## Biaxial strain in the (100) plane and the volume per atom of CoNiSi2 (Pmn2_1)

Sought here is the biaxial strain in the (100) plane at which CoNiSi2 (Pmn2_1) attains a volume per atom of 11.67 Å³, within 0.01 Å³, as calculated with PBEsol in the unnamed plane-wave code. Only the following settings are available for the runs: -1.5, 0, +1.5 and +3 %.

A first run at 0 % results in 11.59 Å³. It is known that stretching a crystal usually gives it more volume. As the current value is too low, the next setting is +3 %, and it gives 11.67 Å³. This lies within the tolerance, and the search ends here.